Task: find the strain along [0001] under uniaxial stress at which GaN (wurtzite) has a bulk modulus of 194.19 GPa, give or take 0.80 GPa. Each run uses PBEsol in Quantum ESPRESSO. The available settings are -1.6, -0.8, 0, +0.8 and +1.6 %. No others can be run.

The first run is at 0 %. It gives 189.98 GPa. This falls short of the target. One result alone does not show the direction, so the next run is at -1.6 %. It returns 198.09 GPa. From the last two runs, a linear estimate gives roughly -0.83 %. The closest setting we can use is -0.8 %. There the value is 194.11 GPa. The target is met at -0.8 %, with 194.11 GPa. In total we needed three runs.